Screening crystals that contain caesium for a wanted band gap

For a set of 13 crystals that contain caesium, the task is to find one with a band gap of 4.24 eV, within 0.30 eV. Candidates are calculated one by one with G0W0@PBEsol in VASP. The crystal structures had been relaxed with PBEsol before these calculations. Below, the table lists the mean atomic mass of each candidate, which is already known.

```
candidate	structure	mean atomic mass (u)
CsKCl2	R-3m	60.7
CsBr	rock salt	106.4
CsHClF	Ima2	47.1
CsHgF3	cubic perovskite	78.1
Cs2LiGaF6	P-3m1	45.6
Cs2PdPt2S4	C2/m	99.0
CsKPtF6	F-43m	53.5
CsRbPtCl6	F-43m	69.6
Cs2TeCl6	Fm-3m	67.3
CsRbO	half-Heusler	78.1
CsMgF3	cubic perovskite	42.8
CsRbSnBr6	F-43m	90.7
CsGeBr3	R3m	89.1
```

Earlier results for crystals that contain caesium show that those with a higher mean atomic mass mostly have a smaller band gap. This was used to guide the choice of the next candidate. The first candidate is Cs2PdPt2S4, and its band gap comes out as 2.12 eV. Since the value is too low, the next candidate is CsGeBr3, with a lower mean atomic mass of 89.1 u. Its result is 1.07 eV. The result of CsGeBr3 goes against the rule of thumb and lies further from the target, so the mean atomic mass does not explain everything. The search continues. Since the value is too low, the next candidate is CsRbPtCl6, with a lower mean atomic mass of 69.6 u. Its result is 4.20 eV. This crystal meets the target within the tolerance, which ended the search after three runs.